The ionisation energy of films that contain germanium: locating a match

We look for a crystal with an ionisation energy of 5.372 eV within 0.200 eV among 11 films that contain germanium. Each candidate gets its own PBEsol calculation in GPAW 26.7.0.

Earlier calculations give the mean nearest-neighbour distance of each candidate, as the following table lists.

| candidate | crystal structure | film | mean nearest-neighbour distance (Å) |
|---|---|---|---|
| ZnGeN2(100) | Pna2_1 | 5.4 Å | 1.815 |
| Si2GeC(100) | Pmn2_1 | 6.5 Å | 1.982 |
| Ge3TeSeS(11-20) | P3m1 | 6.0 Å | 2.479 |
| ZrGeO4(100) | I-4m2 | 7.6 Å | 1.876 |
| GeSnO4(010) | Cmmm | 9.8 Å | 1.938 |
| Ge15Sb2N18(0001) | – | 8 Å, Sb at the surface | 1.921 |
| Ca2GeSn(010) | Amm2 | 4.6 Å | 2.878 |
| Na3AlGeSe(010) | Ima2 | 13.8 Å | 2.754 |
| Ge2SnTe3(010) | Cm | 8.5 Å | 2.798 |
| BeGeAs2(11-20) | R3m | 3.8 Å | 2.252 |
| Ge2SnSe3(11-20) | P3m1 | 6.0 Å | 2.529 |

Among films that contain germanium, a larger mean nearest-neighbour distance mostly goes with a lower ionisation energy, according to earlier results. This guides our choice of candidates.

1. First we compute ZrGeO4(100) and find an ionisation energy of 6.669 eV.
2. Too high, so we turn to a larger mean nearest-neighbour distance and pick BeGeAs2(11-20) (2.252 Å). The result is 5.353 eV.

With this the target 5.372 eV is reached, and this crystal is our answer. The search uses two runs.